Goal: a volume per atom of 5.67 Å³ (within 0.02 Å³) for C (diamond), to be reached by adjusting the biaxial strain in the (111) plane. All runs used MEAM in LAMMPS 22 Jul 2025. Settings available for the runs: -2.4, -1.2, 0, +1.2 and +2.4 %. Nothing in between could be run.

Run 1 was made at 0 % and gave 5.62 Å³. The value so far was too low. Since stretching a crystal usually gives it more volume, the next run used +1.2 %, on the side this pointed to, and gave 5.74 Å³. The search stopped without success. Runs at the neighbouring settings 0 % and +1.2 % fell on either side of the target, 5.67 Å³, both outside the tolerance. 0 % was the closer, with 5.62 Å³. By linear interpolation the target corresponded to about +0.5 %.